Among 8 crystals of space group P4mm, we search for one with a band gap of 4.5 eV, within 0.1 eV, calculating each candidate in turn with DD-RSH-CAM in VASP. The atomic positions and cell shapes are relaxed beforehand with HSE06. Below, each candidate appears with its known mean atomic mass.

| candidate | mean atomic mass (u) |
|---|---|
| SrNbNO2 | 45.3 |
| CaNbNO2 | 35.8 |
| LiNbO3 | 29.6 |
| TiPbS3 | 70.2 |
| KNbO3 | 36.0 |
| NaNbO3 | 32.8 |
| PbTiO3 | 60.6 |
| BaNbNO2 | 55.2 |

Earlier data on crystals of space group P4mm suggest that the mean atomic mass and the band gap move apart: a higher mean atomic mass mostly comes with a smaller band gap. The choice of candidates follows this.

The search starts with BaNbNO2. Its band gap is 3.4 eV. Too low. We turn to KNbO3, whose mean atomic mass is lower at 36.0 u, and obtain 3.8 eV. Since the value lies below the target, we choose LiNbO3 for its lower mean atomic mass, 29.6 u. Its result is 4.7 eV. Drawing a straight line through the latest two points, we expect the target at a mean atomic mass of about 31.0 u. NaNbO3, with 32.8 u, is the nearest choice and returns 4.0 eV. Here the trail runs out. To reach 4.5 eV, the crystal should have a mean atomic mass between 29.6 u and 32.8 u, judging by the results so far and the rule that steers the search. None of the remaining candidates lies in that range. The nearest result comes from LiNbO3, which reaches 4.7 eV.